The strain along [1-100] under uniaxial stress is sought at which the density of HfVCN (R3m) comes to 10.11 g/cm³, to within 0.01 g/cm³. Runs use r2SCAN with VASP 6.6.1. The entries for this crystal cover -1.5, -0.75, 0, +0.75 and +1.5 % and no other settings.

A first calculation at 0 % yields 10.19 g/cm³. The value so far is too high. Since stretching a crystal usually lowers its density, the next run uses +0.75 %, which gives 10.15 g/cm³. Drawing a straight line through the last two runs puts the target near +1.50 %. The closest available setting is +1.5 %, which gives 10.11 g/cm³. This value is close enough to 10.11 g/cm³, so no further runs are needed. Total: three runs.